Picking one of the crystals that contain calcium by its formation energy

Among 11 crystals that contain calcium, we want one whose formation energy is −2.209 eV/atom, within 0.070 eV/atom. The formation energy comes from MACE-MPA-0 calculations in MACE 0.3.16, one crystal at a time. For each candidate, the mean nearest-neighbour distance is known from earlier work. Here are the values.

```
candidate    structure  mean nearest-neighbour distance (Å)
CsCa2Nb3O10     P4/mmm                               2.0990
CaHfSnPbO6        Pmm2                               2.1383
BaCaTi2O6         P4mm                               2.0383
CaMgSO             R3m                               2.4332
BaCaCu2Se4      P4/mmm                               2.6647
BaCaYAsO6        F-43m                               2.1076
Ca5S4O          I4/mmm                               2.6478
Ca3MgCdO5         Imm2                               2.3076
BaCa2P2         Cmc2_1                               2.9438
Ca2ScRuO6        Fm-3m                               2.1289
CaTiSnPbO6       F-43m                               2.1446
```

Which candidate comes next? For crystals that contain calcium, earlier results help. A larger mean nearest-neighbour distance there mostly means a higher formation energy. The first candidate is CaHfSnPbO6. The calculation gives −2.492 eV/atom. The result is too low, so we go to a larger mean nearest-neighbour distance. The next candidate is Ca3MgCdO5 (mean nearest-neighbour distance 2.3076 Å). We get −2.610 eV/atom. The result for Ca3MgCdO5 moved away from the target. This goes against the rule of thumb. So the mean nearest-neighbour distance is not all that counts. We continue the search. Since the result is too low, CaMgSO is chosen for its larger mean nearest-neighbour distance (2.4332 Å). It gives −2.182 eV/atom. The search ends here, after three runs. This is the crystal we looked for.